Problem: find the strain along [010] under uniaxial stress at which the volume per atom of TiWSi2 (Pmc2_1) reaches 14.389 Å³ within 0.010 Å³. The volume per atom is calculated with PET-OMat-S in UPET 0.3.1. The set of permitted settings is restricted to -1.5, -0.75, 0, +0.75 and +1.5 %.

A first calculation at 0 % returns 14.490 Å³.

It is known that stretching a crystal usually gives it more volume. With the present value too high, the next run uses -1.5 % and gives 14.393 Å³.

The result lies within the tolerance, so the search ends here.